Using Quantum ESPRESSO with rev-vdW-DF2, we search for the biaxial strain in the (010) plane giving BN (Fmm2) a strain normal to the plane of 0.138 %, within 0.010 %. Runs can only be done at -3, -1.5, +1.5 and +3 %.

Starting at -1.5 %, the calculation yields -0.133 %. This lies below the target. A second run at -3 % sets the direction and gives -0.298 %. Linearly, the last two runs point to about +1.0 %. Running at +1.5 %, the nearest available, yields 0.108 %. The direction was right, so we push on to +3 %, which gives 0.136 %. Since this falls within the tolerance, no further run is needed.